Aim: find the share of Ga replaced by In at which the lattice parameter b of Al2Ga3Sb4As (Imm2) reaches 4.3567 Å, within 0.0090 Å. Calculations with r2SCAN in the unnamed code answer this. Calculations can be done at 0, 33.3, 66.7, 83.3 and 100 % and at no other setting.

Start at 100 %. The run gives 4.4693 Å.

The first run used a setting at one end of the range. Its value was too high. Only settings on one side remain. The next run uses 66.7 %. It gives 4.4117 Å.

Drawing a straight line through the last two results points to about 35 %. The next run is at 33.3 %, the nearest possible. It gives 4.3539 Å.

This is within the tolerance. The search ends.